**Selecting among point defects in crystals that contain aluminium by defect formation energy**

The search covers 15 point defects in crystals that contain aluminium for a defect formation energy of 3.0 eV ± 0.3 eV. Each candidate is calculated separately with PBEsol in VASP. Earlier calculations provide the following maximum shifts of a host atom for the candidates.

```
candidate    crystal structure                                                       defect  max. shift of a host atom (Å)
Al4Ga2As3P3                 Pm            Ga-on-Al antisite (site 1 of 4), cell of 24 atoms                            0.0
TiTaAl6                 P4/mmm         Al vacancy (next to 8 Al and 4 Ti), cell of 31 atoms                            0.0
Al3Ni2                   P-3m1                                 Ni vacancy, cell of 29 atoms                            0.1
BaAl9FeNi                P-6m2  Fe-on-Al antisite (next to 8 Al and 2 Fe), cell of 24 atoms                            0.1
TiAl3                     C2/m                                 Ti vacancy, cell of 23 atoms                            0.0
LiAlH4                  I4_1/a                          Al-on-Li antisite, cell of 60 atoms                            0.2
TiAl                   WC type                                 Ti vacancy, cell of 35 atoms                            0.1
Al4SbP3                     Cm                   Al vacancy (site 4 of 4), cell of 31 atoms                            0.2
Al2Ga5InN8               I-4m2                   Ga vacancy (site 1 of 2), cell of 31 atoms                            0.3
Al2O3                      R3m                   Al vacancy (5-fold site), cell of 34 atoms                            0.2
AlInBN3                     Cm                    B vacancy (next to 3 N), cell of 35 atoms                            0.6
Al2Ga2PN3                 P3m1                                  P vacancy, cell of 31 atoms                            0.3
ScAl3O6                     R3                   Al vacancy (site 3 of 3), cell of 39 atoms                            0.4
Al5As2P3                   R3m             P-on-As antisite (site 2 of 2), cell of 30 atoms                            0.1
Al7Cu                     Pmmm                                 Cu vacancy, cell of 31 atoms                            0.0
```

Earlier results for point defects in crystals that contain aluminium mostly pair a larger maximum shift of a host atom with a higher defect formation energy. The next candidate is chosen on that basis.

1. The first candidate is the P-on-As antisite in Al5As2P3, with a defect formation energy of -0.3 eV.
2. The result is below target. Next is the Ga vacancy in Al2Ga5InN8, with a larger maximum shift of a host atom of 0.3 Å, giving 7.5 eV.
3. The result is above target. Next is the Al-on-Li antisite in LiAlH4, with a smaller maximum shift of a host atom of 0.2 Å, giving 3.0 eV.

The target is met within the tolerance, and this crystal ends the search.